## Crystals that contain oxygen: search by minimum direct gap

This page follows a search among 14 crystals that contain oxygen for a minimum direct gap of 1.21 eV, within 0.10 eV. Each candidate gets its own LDA calculation in CP2K. The crystal structures used here are relaxed beforehand with PBE.

Below, each candidate comes with its known mean atomic mass.

```
candidate            mean atomic mass (u)
AlGa2InO6 (Cm)                       37.7
LaYAl2O6 (I-42m)                     37.8
ZnCdGe2O4 (Pm)                       48.4
AlH3O3 (P2_12_12_1)                  11.1
YZnAsO (P4/nmm)                      61.3
ScGaO3 (R32)                         32.5
AlInCdO4 (Imma)                      45.5
Ti2Pb4Sb2O13 (Imm2)                  65.5
MgZnAl4O8 (F-43m)                    23.3
ScAlIn2O6 (Cm)                       39.8
YAlO3 (R32)                          32.8
LaAlO3 (I4/mcm)                      42.8
LaAl2BiO6 (I-42m)                    49.8
La2MgO4 (I4/mmm)                     52.3
```

For crystals that contain oxygen, earlier results link a higher mean atomic mass to a smaller minimum direct gap in most cases, and we pick candidates accordingly.

The first candidate is ScGaO3, and its minimum direct gap comes out as 3.60 eV. Since the value is too high, we try YZnAsO, which has a higher mean atomic mass (61.3 u). It gives 1.18 eV. This is the crystal we look for, and no further candidates are needed.